The aim is to find, among 10 crystals of space group Cmcm, one with an effective hole mass of 1.730 mₑ to within 0.050 mₑ. Each candidate is calculated in turn with PBE in VASP. Below is the band gap of each candidate, as obtained in earlier calculations.

```json
[
  {"candidate": "Li4SiO4", "band gap (eV)": 5.3},
  {"candidate": "SrCdTeO", "band gap (eV)": 0.3},
  {"candidate": "BaZr2SnO6", "band gap (eV)": 2.5},
  {"candidate": "SrMgTeO", "band gap (eV)": 1.7},
  {"candidate": "BaZr2PbO6", "band gap (eV)": 3.0},
  {"candidate": "Ga2Tl2Te3Se", "band gap (eV)": 0.6},
  {"candidate": "Y2ZrO5", "band gap (eV)": 4.4},
  {"candidate": "RbAuSe", "band gap (eV)": 1.7},
  {"candidate": "AsPO4", "band gap (eV)": 1.4},
  {"candidate": "CsAu2I3", "band gap (eV)": 1.5}
]
```

Candidates are chosen using a trend seen in earlier results for crystals of space group Cmcm. Those with a larger band gap mostly show a larger effective hole mass.

First, SrMgTeO: the result is 0.517 mₑ. The value is short of the target, so we pick Y2ZrO5, whose band gap is larger at 4.4 eV. The calculation gives 1.696 mₑ. This is within the tolerance, so this crystal is the one sought.